I looked for the pressure at which MgSnH3 (Cmcm) has a lattice parameter a of 3.84 Å, within 0.01 Å. The runs used PBEsol in VASP 6.6.1. Keep in mind that the settings are limited to 0, 2, 4, 6 and 8 GPa.

I started at 8 GPa. That gave 3.71 Å. We are too low at this point. It is known that pressure usually shortens the lattice parameters. That points to 6 GPa, which gives 3.75 Å.

A straight line through the two latest results hits the target near 1.5 GPa. The nearest setting is 2 GPa, and there the result was 3.82 Å. From the last two runs, a linear estimate gives roughly 0.9 GPa. So I ran 0 GPa, the nearest setting. That gave 3.87 Å. Neither 0 GPa nor 2 GPa is within the tolerance, though 3.84 Å lies between their results. They are neighbours, so nothing is left to try. The nearer one is 2 GPa, at 3.82 Å. A linear estimate gives about 1.2 GPa.